**Which of the tin-doped crystals has the wanted substitution energy**

Using PET-OMat-S in UPET, candidates from 13 tin-doped crystals are calculated one after the other until one has a substitution energy within 0.2 eV of 2.0 eV. Changes in volume per atom for each candidate, from earlier calculations:

| candidate | crystal structure | defect | change in volume (%) |
|---|---|---|---|
| LaZnHg2 | Heusler | Sn-doped, cell of 32 atoms | 1.243 |
| MgAl2O4 | R3m | Sn-doped, cell of 28 atoms | 5.110 |
| Si2GeN4 | Pm | Sn-doped, cell of 28 atoms | 4.186 |
| TaAlRu2 | P4/mmm | Sn-doped, cell of 32 atoms | 1.441 |
| TiSb2 | I4/mcm | Sn-doped, cell of 24 atoms | 0.067 |
| Al5Ga2InN8 | P-42m | Sn-doped, cell of 32 atoms | 2.365 |
| LaMgGa | P-62m | Sn-doped, cell of 27 atoms | 0.166 |
| ScZnInO4 | R3m | Sn-doped, cell of 28 atoms | 0.500 |
| Ta2GaC | P6_3/mmc | Sn-doped, cell of 32 atoms | 1.148 |
| Na4HgP2 | R-3m | Sn-doped, cell of 28 atoms | 3.530 |
| TaW3Si8 | Cmmm | Sn-doped, cell of 36 atoms | 1.859 |
| GaInP2 | Pm | Sn-doped, cell of 24 atoms | 3.063 |
| K2GeAs2 | Ibam | Sn-doped, cell of 30 atoms | 1.940 |

Earlier results for tin-doped crystals show that those with a larger change in volume per atom mostly have a higher substitution energy. This guides the choice among the candidates.

Sn-doped LaMgGa is calculated first and gives −0.6 eV.

The result lies below the target, so the search moves to a larger change in volume per atom. Sn-doped Al5Ga2InN8, at 2.365 %, gives 3.9 eV.

The linear estimate from the last two results is a change in volume per atom of about 1.437 %. Of the crystals left, Sn-doped TaAlRu2, at 1.441 %, is nearest, and it gives 1.7 eV.

The two most recent results, joined by a straight line, point to a change in volume per atom of roughly 1.567 %. Sn-doped TaW3Si8, with 1.859 %, is the nearest remaining candidate, and its calculation gave 2.0 eV.

After four runs, Sn-doped TaW3Si8 hits the target of 2.0 eV with 2.0 eV.